We are looking for a crystal among 13 crystals that contain sulfur whose bulk modulus is 32 GPa, give or take 1 GPa. Each candidate is calculated separately with rev-vdW-DF2 in CP2K 2026.2. Here are the volumes per atom of the candidates, all from earlier calculations.

| candidate | volume per atom (Å³) |
|---|---|
| WMo3S8 (P6_3/mmc) | 17.87 |
| PtMoS4 (C2/m) | 18.58 |
| PtSnS4 (P3m1) | 21.32 |
| Bi2TeS2 (R-3m) | 29.33 |
| PbS (NiAs type) | 27.95 |
| Pt2SnS6 (P-31m) | 20.91 |
| As2SeS2 (Cm) | 22.32 |
| Se3S (Im-3m) | 21.52 |
| HfSnSe2S2 (Pm) | 24.80 |
| Hf3SeS5 (P31m) | 22.11 |
| SiSeS (P3m1) | 20.00 |
| GeSnS2 (R3m) | 23.17 |
| TaMoSe2S2 (P-6m2) | 20.00 |

Earlier results for crystals that contain sulfur show that those with a larger volume per atom mostly have a lower bulk modulus. We use this to guide the choice.

The search begins with PtMoS4. Its bulk modulus is 54 GPa.

That is too high, so we move to a crystal with a larger volume per atom: HfSnSe2S2, at 24.80 Å³. It gives 32 GPa.

That matches the target within the tolerance, and the search ends with this crystal.